## Finding the strain along [100] under uniaxial stress that gives BaTiO3 (P4mm) a chosen transverse strain

For BaTiO3 (P4mm), the transverse strain should reach 0.129 %, within 0.030 %. The task is to find the strain along [100] under uniaxial stress at which this happens. Each run is a PET-MAD-S 1.6 calculation in UPET 0.3.1. We were limited to runs at -1, -0.5, +0.5 and +1 %.

The first run, at +1 %, gives -0.337 %. So far the result is too low. Since a crystal that is stretched in one direction usually shrinks across it, the next setting should be +0.5 %. The run with +0.5 % gives -0.184 %. Following a straight line through the last two points, the target lies near -0.52 %. The next run is therefore at -0.5 %. It gives 0.130 %. The result matches 0.129 % within the tolerance. So the search stops after three runs.

All runs are collected in the following table. They appear in the order in which they were done.

```
strain (%),transverse strain (%)
1,-0.337
0.5,-0.184
-0.5,0.130
```